The question is which of 13 crystals that contain oxygen has a band gap of 4.722 eV, within 0.200 eV. I calculate the band gap for one candidate at a time with PBE+D3 in VASP. I took the crystal structures from a previous relaxation with r2SCAN. The table lists the known mean atomic mass of each candidate.

| candidate | structure | mean atomic mass (u) |
|---|---|---|
| GeO2 | P3_221 | 34.88 |
| Cd3Cu2Sn3O8 | C2 | 59.28 |
| Au2O3 | Fdd2 | 88.39 |
| In2Ge2O7 | Fd-3m | 44.26 |
| Zn2Cd3Sn3O8 | C2 | 59.51 |
| LaClO | P4/nmm | 63.45 |
| Mg2Cd3Sn3O8 | C2 | 54.37 |
| Li4SeSO8 | P-1 | 19.06 |
| Mg2ZnHgO4 | Amm2 | 47.32 |
| Li2SeO4 | P2_1/c | 22.41 |
| Ca5ZnO6 | P-6m2 | 30.15 |
| KAg2AsO4 | I-42m | 49.22 |
| Li2SO4 | P2_1/c | 15.71 |

I guide the choice by a trend seen in earlier results for crystals that contain oxygen: those with a higher mean atomic mass mostly have a smaller band gap.

I start with LaClO. Its band gap comes out as 4.085 eV. Since the result falls short of the target, I choose Cd3Cu2Sn3O8, with a lower mean atomic mass of 59.28 u. It yields 0.414 eV. The result for Cd3Cu2Sn3O8 moved away from the target, against the rule of thumb. The mean atomic mass is clearly not all that counts. I continue the search. With the result below the target, I go to a lower mean atomic mass and calculate Li2SO4 (15.71 u). It gives 6.306 eV. The linear estimate points to a mean atomic mass of about 27.42 u. I take Ca5ZnO6, whose mean atomic mass of 30.15 u is nearest among the remaining ones, and get 2.360 eV. Linear estimate from the last two results: the target at a mean atomic mass near 21.51 u. The closest remaining candidate is Li2SeO4, with 22.41 u, and it yields 4.365 eV. I estimate with a straight line through the last two results that the target lies at a mean atomic mass of about 21.03 u. The nearest remaining candidate, Li4SeSO8 (19.06 u), gives 4.585 eV. This is the crystal sought. The search is complete.